**Ga3AsPN (Cm): finding the biaxial strain in the (001) plane that gives the wanted band gap**

The question here is which biaxial strain in the (001) plane gives Ga3AsPN (Cm) a band gap of 0.49 eV, within 0.01 eV. I calculated it with LAK in VASP. Structure relaxation was done earlier with PBEsol, and I kept those structures here. I have -2, -1, 0, +1 and +2 % to choose from when setting up runs, and nothing in between.

The first run, at 0 %, gives 0.45 eV. That is too low, and one run does not show which way to go, so I tried −1 %. It gives 0.40 eV. Drawing a straight line through the last two results puts the target near +0.8 %. So next is +1 %, giving 0.49 eV. That is close enough to 0.49 eV, so I ended the search here.